The task is to find, among 13 films with (11-20) faces that contain phosphorus, a crystal whose ionisation energy is 5.463 eV to within 0.080 eV. Each candidate is calculated separately using the unnamed code with PBEsol. Earlier calculations already provide the mean nearest-neighbour distance of each candidate. I list these values here.

```
candidate	crystal structure	film	mean nearest-neighbour distance (Å)
AlIn4Sb2P3(11-20)	R3m	4.3 Å	2.500
Ba2Ag2BiP(11-20)	P-6m2	9.4 Å	2.806
Al2In2P3N(11-20)	P3m1	3.8 Å	2.207
Al2InAsP2(11-20)	P3m1	4.0 Å	2.354
Zn7Al7Sb2P5S7(11-20)	–	13 Å, Sb at the surface	2.315
Ga3As2P(11-20)	P3m1	5.9 Å	2.391
AlGa3InP5(11-20)	R3m	5.9 Å	2.356
Ga2In3As3P2(11-20)	R3m	8.2 Å	2.463
Sr2Au2AsP(11-20)	P-6m2	4.4 Å	2.625
AlGa4P5(11-20)	R3m	3.9 Å	2.285
In2AsP(11-20)	R3m	4.2 Å	2.526
In5Sb2P3(11-20)	R3m	6.5 Å	2.618
AlGaSbP(11-20)	R3m	8.3 Å	2.426
```

I used a trend from earlier results for films with (11-20) faces that contain phosphorus. Those with a larger mean nearest-neighbour distance mostly have a lower ionisation energy.

I started with Sr2Au2AsP(11-20). Its ionisation energy comes out as 3.659 eV.

The value is below the target. I therefore chose Al2In2P3N(11-20), with its smaller mean nearest-neighbour distance of 2.207 Å, and got 5.631 eV.

A straight line through the last two results puts the target at a mean nearest-neighbour distance of about 2.243 Å. Of the remaining candidates, AlGa4P5(11-20) comes nearest (2.285 Å), and it gives 5.681 eV.

Against the rule of thumb, AlGa4P5(11-20) took the result further from the target. The mean nearest-neighbour distance is clearly not the only factor, and the search goes on. Since the result is too high, I moved to Al2InAsP2(11-20), whose mean nearest-neighbour distance is larger at 2.354 Å. The result is 5.726 eV.

For Al2InAsP2(11-20) the value moved the wrong way, contrary to what the rule of thumb suggests. So the mean nearest-neighbour distance does not decide everything, and I carry on. Since the result is too high, I moved to Ga3As2P(11-20), whose mean nearest-neighbour distance is larger at 2.391 Å. The result is 5.136 eV.

From a linear estimate over the last two runs, the mean nearest-neighbour distance should be about 2.370 Å. The closest remaining candidate is AlGa3InP5(11-20) at 2.356 Å, which gives 5.452 eV.

This crystal is the one that matches the target of 5.463 eV, so the search is complete.